The aim is to find the biaxial strain in the (001) plane at which Mg2ZnO3 (Immm) has a band gap of 2.61 eV, to within 0.02 eV. The runs use PBEsol in SIESTA. We can only run the calculations at 0, +1.5, +3 and +4.5 %.

At 0 %, the first result is 2.87 eV.

The value from the first run, made at the extreme setting, is too high. With only one direction left, we take +3 % next. The result is 2.61 eV.

This is within the tolerance, so the search ends here.